The pressure at which CsRbPtCl6 (F-43m) has a minimum direct gap of 3.111 eV (tolerance 0.030 eV) is determined from a series of HSE06@PBE calculations with GPAW. Structures: relaxed with PBEsol prior to the calculations reported here. Calculations are available only at 0, 2, 4 and 8 GPa.

An initial calculation at 0 GPa gives 3.340 eV. Run 1 was placed at a boundary setting and returned a value above the target. All remaining candidates lie on one side of it. The next run, at 2 GPa, returned 3.090 eV. This is within the tolerance of the target, and the search ends.